Which of 8 films with (001) faces that contain boron has a surface energy of 2.39 J/m², within 0.06 J/m²? The surface energy is calculated with PET-MAD-S 1.6 in UPET 0.3.1, one candidate at a time. From earlier calculations we already know the mean nearest-neighbour distance of every candidate. These values are collected in the following table.

```
candidate     crystal structure    film  mean nearest-neighbour distance (Å)
LaB12(001)                Fm-3m  11.4 Å                               1.7767
ScB12(001)                Fm-3m   7.4 Å                               1.7254
Co2MoB4(001)               Immm  18.5 Å                               1.9207
ZrB12(001)                Fm-3m   3.7 Å                               1.7315
WB(001)                    Cmcm   7.8 Å                               2.0477
ThRu2B2(001)               Fddd   7.5 Å                               2.1842
TaB(001)                   Cmcm   6.3 Å                               2.0603
Pd3B(001)                  Pnma  12.1 Å                               2.1052
```

We can be guided by a trend seen before in films with (001) faces that contain boron: those with a larger mean nearest-neighbour distance mostly have a lower surface energy.

Our first choice is ThRu2B2(001), which gives 2.25 J/m².

The result is below the target. The next candidate should have a smaller mean nearest-neighbour distance, so we take Pd3B(001) (2.1052 Å) and obtain 1.48 J/m².

The value for Pd3B(001) is further from the target than before. This shows that the mean nearest-neighbour distance alone does not fix the result, and the search continues. We are below the target, so we move to Co2MoB4(001), with a smaller mean nearest-neighbour distance of 1.9207 Å. Its result is 2.43 J/m².

Since this crystal meets the target, the search is finished after three runs.